La2O3 (P-3m1) with the biaxial strain in the (0001) plane varied to match a required volume per atom

The exercise asked at which biaxial strain in the (0001) plane the volume per atom of La2O3 (P-3m1) reached 16.063 Å³, within 0.020 Å³. Calculations with PET-OMat-S+D3(BJ) in UPET were used to answer it. Calculations were limited to the settings -2.4, -1.6, -0.8 and 0 %.

Starting at 0 %, we found 16.197 Å³.

The result so far was too high. Since stretching a crystal usually gives it more volume, the next run used -1.6 %, which gave 16.017 Å³.

With the target between the values at -1.6 % and 0 %, the next setting was -0.8 %, in between. It gave 16.105 Å³.

We found that the target of 16.063 Å³ fell between the results for -1.6 % and -0.8 %, which were adjacent settings. Neither was within the tolerance. The best available setting was therefore -0.8 %, with 16.105 Å³, and a straight line between the two results suggested about -1.18 %.